For ScAlO3 (R32), the lattice parameter c depends on the share of Al replaced by Ga. We look for the setting that gives 13.74 Å, within 0.02 Å, using PBEsol in VASP 6.6.1. Runs can only be made at 0, 25, 50, 75 and 100 %.

Our first run is at 100 %. It yields 13.93 Å. The first setting tried was the outermost one available. The value it produced was too high. Only one direction is left open. The next run uses 75 % and returns 13.84 Å. A linear estimate from the last two runs puts the target at about 47 %. The closest setting we can use is 50 %, and it gives 13.74 Å. That is close enough to 13.74 Å, and we can stop here.

The table below lists every run described above, in the order in which it was made.

```
share replaced (%)  c (Å)
100                 13.93
75                  13.84
50                  13.74
```